Pressure needed for a given volume per atom in TiCo2MoSi2 (Pmc2_1)

Question: at which pressure does the volume per atom of TiCo2MoSi2 (Pmc2_1) reach 12.4 Å³, within 0.1 Å³? Calculations with PBEsol in GPAW answer it. Runs are possible only at the following settings: 0, 4, 8 and 16 GPa.

The search starts at 16 GPa, which gives 11.7 Å³. 4 GPa is chosen next, because the value is too low and pressure lowers the volume per atom. It gives 12.2 Å³.

A linear estimate from the last two runs gives about -0.8 GPa. The next run uses the nearest setting, 0 GPa, and gives 12.4 Å³. The result is close enough to 12.4 Å³, and the search is complete after three runs.